A maximum zone-centre phonon frequency without LO shift of 277.8 cm⁻¹, within 7.0 cm⁻¹, is wanted from one of 11 crystals of the CsCl type. Calculations with PET-OMat-S in UPET test the candidates one after another.

The bulk modulus of every candidate is known from earlier calculations. The table lists them.

| candidate | bulk modulus (GPa) |
|---|---|
| AlIr | 228.7 |
| YAu | 81.6 |
| HfCu | 123.9 |
| MnRh | 145.1 |
| BeNi | 184.8 |
| YCu | 69.7 |
| VMn | 221.6 |
| TiCo | 146.0 |
| AgPb | 46.6 |
| ScAl | 76.6 |
| YAg | 63.9 |

Earlier results for crystals of the CsCl type link the two properties: a higher bulk modulus usually means a higher maximum zone-centre phonon frequency without LO shift. We use this to choose.

1. The first calculation, for VMn, gives a maximum zone-centre phonon frequency without LO shift of 245.8 cm⁻¹.
2. This lies below the target. We move to a higher bulk modulus and pick AlIr (228.7 GPa). It gives 278.9 cm⁻¹.

This is the crystal we looked for.